The goal is to find which of 11 crystals of space group P-43m has a heat capacity at 300 K of 22.2 J/(K·mol of atoms), within 0.3 J/(K·mol of atoms). The heat capacity at 300 K is calculated with PBEsol in VASP 6.6.1, one candidate at a time. Earlier calculations provide the mean nearest-neighbour distance of all candidates. These values are listed below.

```
candidate    mean nearest-neighbour distance (Å)
Zn4Se3O                                    2.194
Al4SbAs3                                   2.499
GaAl3As4                                   2.458
Al3InAs4                                   2.486
Al3InSb4                                   2.694
GaB3P4                                     2.041
Al3InP4                                    2.395
Li4MgZn3As4                                2.562
Cu3AsSe4                                   2.377
GaIn3Sb4                                   2.731
SiGe3C4                                    1.928
```

The choice of candidate follows earlier results. For crystals of space group P-43m, the mean nearest-neighbour distance and the heat capacity at 300 K mostly rise together.

The search begins with Al3InSb4. Its heat capacity at 300 K is 23.2 J/(K·mol of atoms). This is too high. The next choice is Li4MgZn3As4, which has a smaller mean nearest-neighbour distance of 2.562 Å. Its result is 23.0 J/(K·mol of atoms). Following a linear estimate, the target should lie at a mean nearest-neighbour distance of about 2.034 Å. No remaining crystal is closer to this than GaB3P4, at 2.041 Å. Its result is 17.3 J/(K·mol of atoms). The last two results define a straight line. On this line, the target lies at a mean nearest-neighbour distance of about 2.489 Å. The next candidate is Al3InAs4, with 2.486 Å. It gives 22.6 J/(K·mol of atoms). A linear estimate from the last two results gives a mean nearest-neighbour distance of about 2.452 Å. The closest remaining candidate is GaAl3As4, at 2.458 Å. Its result is 22.4 J/(K·mol of atoms). This crystal meets the target. No further candidates need to be checked.